This entry determines, by calculations with PBEsol in Quantum ESPRESSO, the pressure that brings the minimum direct gap of CsPbI2Br (P4/mmm) to 0.577 eV within 0.030 eV. Calculations are available at the following settings only: 0, 1, 2 and 4 GPa.

The search begins at 2 GPa, which gives 0.856 eV. This is too high, and a single run cannot show which way to move, so a second run is made at 1 GPa. It gives 1.022 eV. The straight line through the two most recent results meets the target at about 3.7 GPa. The nearest possible setting is 4 GPa, and it gives 0.559 eV. That result lies within the tolerance, and the search is complete.

For reference, the runs are set out below in the order in which they were made.

| pressure (GPa) | minimum direct gap (eV) |
|---|---|
| 2 | 0.856 |
| 1 | 1.022 |
| 4 | 0.559 |